**Search among crystals of space group R-3m for a crystal with a specified density**

We searched 14 crystals of space group R-3m for a crystal whose density equals 12.46 g/cm³ to within 0.50 g/cm³, calculating one candidate at a time with PET-OMat-S in UPET.

The search was guided by the known mean atomic mass of each candidate, given in the table below.

```
candidate   mean atomic mass (u)
Ta2AlC                    100.22
YNb                        90.91
CaGeN2                     35.18
Zn2TeSe                    84.33
Zr3TiS8                    48.17
Hf2Ti3N5                   57.06
Ga2NiPt4Re                145.58
RuMoN2                     56.26
Fe5Co3Pt2                  84.62
Sc3AlN4                    27.23
TiWC2                      63.93
Li3Fe3NiO8                 25.00
KYS2                       48.03
Ta2C                      124.64
```

Earlier results for crystals of space group R-3m showed that those with a higher mean atomic mass mostly had a higher density. This guided the choice of candidates. The first candidate was Ga2NiPt4Re, for which the density came out as 16.15 g/cm³. The next candidate, Ta2C, was chosen for its lower mean atomic mass of 124.64 u, because the previous value was too high. It gave 14.71 g/cm³. From the last two results, a straight line indicated a mean atomic mass of about 91.92 u. Of the crystals not yet calculated, YNb (90.91 u) was closest and gave 6.46 g/cm³. The value was below the target. A crystal with a higher mean atomic mass, Ta2AlC at 100.22 u, was calculated next and yielded 11.28 g/cm³. The search ended without a match. From the results obtained and the rule that guided the search, the mean atomic mass of the wanted crystal was expected to lie between 100.22 u and 124.64 u, but none of the untried candidates fell in that range. The closest result was that of Ta2AlC, at 11.28 g/cm³.